A density of 7.292 g/cm³, within 0.010 g/cm³, was sought for WO3 (ReO3 type) by varying the biaxial strain in the (110) plane. All runs were performed with LDA in GPAW 26.7.0. The settings available for the runs are limited to -0.8, 0, +0.8 and +1.6 %.

The first run, at 0 %, gave 7.221 g/cm³.

The result up to this point was too low. This, together with the fact that stretching a crystal usually lowers its density, led to -0.8 % being calculated next, and 7.292 g/cm³ was obtained. As this falls within the tolerance, no further settings were examined.